**Picking a crystal by its density from crystals of space group I4/mmm that contain niobium**

The task: among 10 crystals of space group I4/mmm that contain niobium, find one with a density of 13.56 g/cm³, within 0.30 g/cm³. Each candidate takes a PBEsol calculation in VASP 6.6.1, run one after another.

Here are the candidates with their known mean atomic mass:

```
candidate	mean atomic mass (u)
NbNi3	67
NbNi2Si2	53
Nb3Pd4	101
Ta3Nb2	146
Nb3Cu4	76
Ba4TaNbRu2O12	61
Nb4CN2	59
NbRe2	155
TaNb2N3	68
TiNb2CN2	46
```

Earlier results for crystals of space group I4/mmm that contain niobium show that those with a higher mean atomic mass mostly have a higher density. We use this to guide the choice.

1. We start with Nb3Cu4. Its density comes out as 8.81 g/cm³.
2. That is too low, so the next crystal should have a higher mean atomic mass: Ta3Nb2, with 146 u. It gives 13.75 g/cm³.

This is the crystal we were looking for.